# Finding the pressure that gives ScZnAlC2 (P-4m2) a wanted minimum direct gap

We want the minimum direct gap of ScZnAlC2 (P-4m2) to be 1.651 eV, within 0.010 eV, and vary the pressure to get there. The calculations use GLLB-SC in GPAW. Before these calculations, the structures had been relaxed with PBEsol. The available settings are 0, 4, 8 and 12 GPa. Runs at other values are not possible.

Starting at 0 GPa, the value comes out as 1.802 eV.

First run: extreme setting, value too high. Only the settings on one side remain, so 8 GPa comes next. Result: 1.649 eV. That is close enough to the target 1.651 eV, and the search ends after two runs.